We determine the biaxial strain in the (0001) plane at which CsMnI3 (P6_3/mmc) attains a density of 4.65 g/cm³ to within 0.01 g/cm³, using PBE in GPAW 26.7.0. No setting other than -3.6, -2.4, -1.2 and 0 % can be sampled.

The first run, at 0 %, gives 4.47 g/cm³. The value obtained so far is too low. It is known that stretching a crystal usually lowers its density, so the search moves to −1.2 % and obtains 4.56 g/cm³.

Drawing a straight line through the last two results points to about −2.4 %. The run at −2.4 %, closest to this, gives 4.65 g/cm³. This value falls inside the tolerance, which concludes the search.